Screening crystals that contain titanium for a chosen maximum zone-centre phonon frequency without LO shift

Here the question was which of 11 crystals that contain titanium reaches a maximum zone-centre phonon frequency without LO shift of 766.58 cm⁻¹, to within 20.00 cm⁻¹. The candidates were done one after another with HSE06 in the unnamed plane-wave code.

Earlier calculations give the mean nearest-neighbour distance for every candidate, listed here:

| candidate | structure | mean nearest-neighbour distance (Å) |
|---|---|---|
| Ti2SiGeO8 | I-4m2 | 1.7225 |
| TiAl5Rh | P4/mmm | 2.5717 |
| TiMo3 | Immm | 2.6829 |
| Ti2AlMo | P4/mmm | 2.7217 |
| TiSi2 | Cmcm | 2.4862 |
| Ti3Sn | Cu3Au type | 2.9318 |
| TiGeP2O | Cc | 1.9836 |
| Ti3SbO2 | P-3m1 | 2.2515 |
| HfTiC2 | R-3m | 2.2215 |
| HfTi2NbN4 | P4/mmm | 2.1315 |
| Ti3VC4 | I4/mmm | 2.1168 |

For crystals that contain titanium, earlier results suggest a trend: the mean nearest-neighbour distance and the maximum zone-centre phonon frequency without LO shift tend to move in opposite directions, so those with a larger mean nearest-neighbour distance mostly have a lower maximum zone-centre phonon frequency without LO shift. This guides which one to pick. I started with Ti2SiGeO8, which gives 988.28 cm⁻¹. Too high, so the next choice is a crystal whose mean nearest-neighbour distance is larger. That is Ti3VC4, at 2.1168 Å, and it comes out at 710.66 cm⁻¹. The last two results, joined by a straight line, reach the target at a mean nearest-neighbour distance near 2.0374 Å. TiGeP2O is the nearest remaining candidate, at 1.9836 Å, and comes out at 771.02 cm⁻¹. This crystal is the answer, since its result is within the tolerance of the target.